**Finding the share of Cs replaced by K that gives Cs2PtC2 (P-3m1) a chosen lattice parameter a**

The goal is to find the share of Cs replaced by K that gives Cs2PtC2 (P-3m1) a lattice parameter a of 5.39 Å, within 0.03 Å. Calculations with PBE in CP2K are used for this. The set of possible settings is 0, 25, 50, 75 and 100 %, and no others can be run.

The search begins at 0 %. Here the result is 5.78 Å. A value above the target at the end of the range leaves only one direction open. The run with 25 % comes next and gives 5.67 Å. Following a straight line through the last two points, the target lies near 89 %. The next run is therefore at 100 %. It gives 5.20 Å. I drew a straight line through the last two results. It meets the target at about 70 %. The nearest setting is 75 %, which gives 5.39 Å. The target of 5.39 Å is met within the tolerance. The search took four runs.